The task: among 10 crystals of space group R-3c, find one whose lattice parameter a is 5.616 Å, within 0.100 Å. We run WC in SIESTA for one crystal at a time. For each candidate we already know the mean atomic mass. The table lists it.

| candidate | mean atomic mass (u) |
|---|---|
| Li2Br3 | 50.72 |
| LuBO3 | 46.76 |
| Rh2O3 | 50.76 |
| Li2I3 | 78.92 |
| Ga2Se3 | 75.27 |
| CuAg2Sn3 | 105.90 |
| Li2Cl3 | 24.05 |
| CaCO3 | 20.02 |
| LiNbO3 | 29.57 |
| Ga2O3 | 37.49 |

Among crystals of space group R-3c, a higher mean atomic mass mostly goes with a larger lattice parameter a, according to earlier results. That helps us pick the next candidate. The first candidate is CaCO3. Its lattice parameter a comes out as 4.986 Å. That is too low. So next we pick a crystal with a higher mean atomic mass: Ga2O3, at 37.49 u. It gives 5.043 Å. We are below the target. So we look for a higher mean atomic mass. Rh2O3, at 50.76 u, gives 5.137 Å. The result is too low. We move to a higher mean atomic mass and take Ga2Se3 (75.27 u). It gives 6.552 Å. So far the results point to a window. The wanted crystal should have its mean atomic mass between 50.76 u and 75.27 u. That follows from the data and from the rule we searched by. But no untried candidate sits in that window, so the search closes empty. Closest so far: Rh2O3, with 5.137 Å.